This report tracks a search for the share of In replaced by Al that brings the volume per atom of GaInN2 (R-3m) to 11.48 Å³ within 0.10 Å³, using PET-OMat-S in UPET 0.3.1. Only the settings 0, 33.3, 66.7 and 100 % are available for runs.

At 66.7 %, the first run gives 9.92 Å³. Too low. One point gives no direction, so the second run is at 0 %, giving 11.42 Å³. This is within tolerance of the target, so the search ends.